## Mg5Hg3SeS7 (P3m1): biaxial strain in the (0001) plane required for a given strain normal to the plane

The biaxial strain in the (0001) plane at which the strain normal to the plane of Mg5Hg3SeS7 (P3m1) equals 1.886 %, to within 0.200 %, is found by calculations in VASP 6.6.1 with r2SCAN. Runs can be carried out at -2, -1, +1 and +2 % and at no other setting.

The search begins at +2 %, where the value is −1.857 %. With the value too low, the next setting is chosen on the side indicated by physics: a crystal that is stretched in a plane usually gets thinner across it. This gives −1 %, with the result 0.927 %.

From the last two runs, a straight line puts the target near −2.0 %. Taking the closest setting, −2 %, gives 1.848 %. The tolerance is met, so no further run is needed.